**Which biaxial strain in the (0001) plane sets the volume per atom of Mg2ScSe3F (P-6m2) to a given value**

For Mg2ScSe3F (P-6m2), I searched for the biaxial strain in the (0001) plane that gives a volume per atom of 19.1 Å³ within 0.1 Å³, using PBE in GPAW. The setting can only take the values -3, -1.5, 0, +1.5 and +3 %.

At 0 % the result is 18.7 Å³. Current result: too low. Stretching a crystal usually gives it more volume, so the correction points one way, and +3 % is the next run. It gives 19.5 Å³. Fitting a line through the last two results puts the target near +1.5 %. I ran the nearest setting, +1.5 %: 19.1 Å³. That is close enough to 19.1 Å³ to be within the tolerance, so no further runs are needed.